**Finding the biaxial strain in the (0001) plane that gives HfWN2 (P-6m2) a chosen volume per atom**

For HfWN2 (P-6m2), the question is at which biaxial strain in the (0001) plane the volume per atom reaches 11.10 Å³, within 0.02 Å³. Calculations with optB88-vdW in CP2K 2026.2 answer it one run at a time. Only the following settings can be computed: 0, +1.5, +3 and +4.5 %.

Starting at 0 %, the calculation returns 10.91 Å³. The value so far is too low. Since stretching a crystal usually gives it more volume, the next setting to try is +3 %, on the side this points to. It gives 11.23 Å³. Drawing a straight line through the two most recent results points to about +1.8 %. We take the closest setting, +1.5 %, and get 11.09 Å³. The value now falls within the accepted range around the target, so the search is complete after three runs.